Among 16 crystals that contain hydrogen, the search looks for one with a mean nearest-neighbour distance of 1.123 Å, within 0.007 Å. Each candidate is calculated separately with rVV10 in the unnamed code.

The mean atomic mass of each candidate is already known and is listed below.

```
candidate   structure  mean atomic mass (u)
H3C4S2NO          P-1                    13
H2C5S2BrN2     P2_1/c                    20
H8C9S          P2_1/c                     8
H2C3S2         P2_1/c                    15
H4C5           P2_1/c                     7
H2C4SN         P2_1/c                    12
H3C4S          P2_1/c                    10
H4C8N             P-1                     9
AsH5C4SO4         P-1                    15
SiH9C3Cl       P2_1/m                     8
H5C4SNO4          P-1                    11
H8SeC9         P2_1/c                    11
H2C11OF4          P-1                    13
PH5C4SO4          P-1                    12
H3Se2C4NO         P-1                    22
Te2H3C4NO         P-1                    31
```

In crystals that contain hydrogen, the mean nearest-neighbour distance is mostly larger when the mean atomic mass is higher, as earlier results show. The search uses this trend to pick candidates.

For H5C4SNO4, the first candidate, the result is 1.217 Å.

To lower the result, the search moves to a lower mean atomic mass, choosing H4C5 (7 u). Its result is 1.127 Å.

This crystal is the one that was looked for, and the search ends after two runs.